Which pressure gives Be (hcp) the wanted Debye temperature

The task is to find the pressure that brings the Debye temperature of Be (hcp) to 1500 K within 3 K. I use PBEsol in VASP for each run. For the calculations, I am limited to 0, 1.5, 3, 4.5 and 6 GPa.

Starting at 0 GPa, I get 1487 K. I began with the setting at the end of the range. The value there is too low, so the remaining candidates all lie on one side, and I continue with 3 GPa, which gives 1514 K. I draw a straight line through the last two results. It meets the target near 1.4 GPa, so I run at 1.5 GPa, the closest setting, and get 1501 K. With this I have met the target of 1500 K after three runs.

The following table gathers the runs in sequence, from the first to the last.

```
pressure (GPa)  elastic Debye temperature (K)
0                                        1487
3                                        1514
1.5                                      1501
```